The task is to find, among 12 crystals that contain yttrium, one whose Debye temperature is 329.92 K to within 20.00 K. Each candidate is calculated separately with PET-OMAD-S in UPET 0.3.1. Below, each candidate is listed with its mean atomic mass, which is known beforehand.

| candidate | structure | mean atomic mass (u) |
|---|---|---|
| Y2BiAs | P4/mmm | 115.43 |
| YGaN2 | Cm | 46.66 |
| LaYV2O8 | I-4 | 38.14 |
| YVS4 | I4_1/amd | 44.68 |
| YRh3C | Pm-3m | 81.93 |
| YSc2N3 | I4/mmm | 36.81 |
| LuYP2O8 | I-4m2 | 37.82 |
| Y4Sb2AsP | P2/m | 88.13 |
| Y6GaInN8 | C2/m | 51.88 |
| LaY | P4/mmm | 113.91 |
| YSc2AlN4 | Cmme | 32.73 |
| YSc2AlN4 | P4/mmm | 32.73 |

Earlier results for crystals that contain yttrium show that those with a higher mean atomic mass mostly have a lower Debye temperature. This guides the choice. We begin with LuYP2O8. Its Debye temperature comes out as 531.61 K. The result is above the target. We therefore turn to a crystal with a higher mean atomic mass, namely Y6GaInN8 (51.88 u), and obtain 479.80 K. A linear estimate based on the last two results points to a mean atomic mass of about 92.55 u. We take Y4Sb2AsP, whose mean atomic mass of 88.13 u is closest among those left, and get 306.04 K. From a straight line through the two latest results, we expect the target near a mean atomic mass of 83.15 u. The nearest remaining candidate is YRh3C, with 81.93 u, which gives 396.81 K. We can now state the result of the search. Based on what has been computed and on the rule that directed the choices, the mean atomic mass we are looking for lies between 81.93 u and 88.13 u. No untried candidate falls within these limits. The closest result remains that of Y4Sb2AsP, at 306.04 K.